Runs with PBE in the unnamed code were made to find the pressure at which Fe2NiRu (P4/mmm) had a density of states near the Fermi level of 1.675 states/eV per atom, within 0.030 states/eV per atom. The workflow allowed runs at 0, 5, 10, 15 and 20 GPa and at no other settings.

At 20 GPa, the first run gave 1.087 states/eV per atom. A value that was too low came from the first run, which had used the setting at the end of the range. The search therefore continued with 10 GPa on the only side left, and this run gave 1.220 states/eV per atom. Since the last step had not gone far enough, the next run went on to 0 GPa. It gave 1.669 states/eV per atom. With the result within the tolerance around the target of 1.675 states/eV per atom, the search was complete after three runs.